**Selection of a crystal with a chosen minimum direct gap from crystals that contain carbon**

Candidates from a set of 13 crystals that contain carbon are calculated in turn, with LDA in VASP, until one has a minimum direct gap within 0.200 eV of 5.768 eV. Relaxation of the structures was done separately, with PBEsol, before the present calculations. The candidates and their known mean atomic masses are listed here.

\begin{tabular}{lrr}
\hline
candidate & structure & mean atomic mass (u) \\
\hline
Ge3CO8 & C2 & 29.82 \\
Si2CO6 & C2 & 18.24 \\
Sn3CO8 & C2 & 41.34 \\
Si3CO8 & C2 & 18.69 \\
NiCO3 & R-3c & 23.74 \\
ZrSiC2 & R3m & 35.83 \\
SnC2O6 & C2 & 26.53 \\
Si6GeC5 & R3 & 25.10 \\
SiC & R3m & 20.05 \\
CdCN2 & I-42d & 38.11 \\
MnCO3 & R-3c & 22.99 \\
Si4SnC5 & R3m & 29.11 \\
CO2 & C2 & 14.67 \\
\hline
\end{tabular}

The choice is guided by earlier results for crystals that contain carbon. In these, a higher mean atomic mass mostly accompanies a smaller minimum direct gap.

The calculation for CdCN2, the first candidate, yields 2.772 eV. A value below the target calls for a lower mean atomic mass. The choice is SnC2O6, whose mean atomic mass is 26.53 u, and its result is 3.209 eV. Since the value is too low, the search moves to a lower mean atomic mass. CO2, with 14.67 u, gives 7.486 eV. A linear estimate places the target at a mean atomic mass of about 19.43 u. Among those not yet calculated, SiC comes closest with 20.05 u. It yields 1.911 eV. Joining the last two results by a straight line gives a mean atomic mass of about 16.33 u for the target. Si2CO6, whose mean atomic mass is 18.24 u, is the nearest remaining choice and gives 6.248 eV. By a linear estimate from the last two results, the target corresponds to a mean atomic mass near 18.44 u. Si3CO8, with 18.69 u, is the closest remaining candidate and gives 5.734 eV. This is the crystal sought. The search ends after six runs.